Among 9 point defects in crystals that contain antimony, one with a change in volume per atom of 0.57 % is sought. The tolerance is 0.08 %. Calculations run one by one with the unnamed code and r2SCAN.

Earlier calculations give the distance to the site's neighbours of each candidate. The table lists these values.

| candidate | crystal structure | defect | mean distance to neighbours (Å) |
|---|---|---|---|
| AlSb | zinc blende | Ge-doped, cell of 54 atoms | 2.7305 |
| InSb | zinc blende | Au-doped, cell of 32 atoms | 2.6802 |
| AlGaInSb3 | Cm | Si-doped, cell of 36 atoms | 2.5152 |
| EuZn2Sb2 | P-3m1 | In-doped, −2% biaxial strain in the (0001) plane, cell of 30 atoms | 2.8206 |
| CdSbO3 | R3 | Ga-doped, cell of 40 atoms | 2.0989 |
| ZnSnSb2 | I-42d | Ge-doped, cell of 40 atoms | 2.6830 |
| Ga6Sb3As2P | Cm | Si-doped, cell of 24 atoms | 2.4035 |
| Na2BiSbO4 | C2 | Cl-doped, cell of 32 atoms | 2.7033 |
| GaInSb2 | R3m | Cd-doped, cell of 32 atoms | 2.7643 |

For point defects in crystals that contain antimony, the distance to the site's neighbours and the change in volume per atom tend to rise together. A larger distance to the site's neighbours usually means a larger change in volume per atom. The search uses this pattern.

The calculation for Si-doped Ga6Sb3As2P comes first. Its change in volume per atom is −2.78 %. The value is too low. The search moves to a larger distance to the site's neighbours. For Ge-doped AlSb, with 2.7305 Å, the result is 0.30 %. The last two results, joined by a straight line, suggest a distance to the site's neighbours of about 2.7592 Å. Among those left, Cd-doped GaInSb2 (2.7643 Å) is closest, and it gives −0.44 %. The result for Cd-doped GaInSb2 moved away from the target. This runs against the rule of thumb. So the distance to the site's neighbours is not all that counts. The search goes on. A result that is too low calls for a larger distance to the site's neighbours. The candidate In-doped EuZn2Sb2 has 2.8206 Å. It yields 0.60 %. This crystal is the one that was looked for.